I wanted to find which of 12 films that contain gallium has a surface energy of 0.20 J/m², within 0.05 J/m², calculating the surface energy for one candidate at a time with PBE in Quantum ESPRESSO.

From earlier calculations I already have the mean nearest-neighbour distance for every candidate, as shown in the following table.

| candidate | crystal structure | film | mean nearest-neighbour distance (Å) |
|---|---|---|---|
| AlGaTlP3(010) | Imm2 | 4.0 Å | 2.36 |
| YAlGaN3(100) | P2_1 | 15.3 Å | 1.95 |
| Ga2O3(110) | C2/m | 12.0 Å | 1.86 |
| GaN(110) | zinc blende | 9.7 Å | 1.93 |
| AlGaSbAs(11-20) | P3m1 | 4.2 Å | 2.51 |
| GaInBi2(11-20) | P3m1 | 9.4 Å | 2.82 |
| InGaZnO4(11-20) | R3m | 8.4 Å | 1.97 |
| Ga2In3P5(100) | I-4m2 | 8.2 Å | 2.46 |
| AlGaO3(100) | C2/m | 5.2 Å | 1.85 |
| GaCo(110) | CsCl type | 16.3 Å | 2.46 |
| AlGa2In2P5(11-20) | R3m | 8.0 Å | 2.41 |
| Ga3In2P5(010) | Cm | 4.0 Å | 2.36 |

I guide the choice by a trend seen in earlier results for films that contain gallium: those with a larger mean nearest-neighbour distance mostly have a lower surface energy.

I began with Ga2O3(110), whose surface energy I calculated as 1.33 J/m². To bring the value down, I picked Ga2In3P5(100), with a larger mean nearest-neighbour distance (2.46 Å), and got 0.61 J/m². The two latest results, joined by a straight line, point to a mean nearest-neighbour distance of roughly 2.80 Å. I chose GaInBi2(11-20), whose mean nearest-neighbour distance of 2.82 Å is closest, and got 0.20 J/m². For GaInBi2(11-20) I obtained 0.20 J/m², which meets the target. In total I needed three runs.